At which share of Si replaced by C does the volume per atom of Si (diamond) reach 20.380 Å³, within 0.700 Å³? Calculations with PBEsol in VASP can answer this. Runs were possible at a fixed set of settings only. These were 0, 25, 62.5, 87.5 and 100 %.

We start at 25 %. The result is 14.564 Å³.

The result is below the target. We need a second point to learn the direction. At 0 %, we get 20.076 Å³. The value is within the tolerance. No further runs are needed.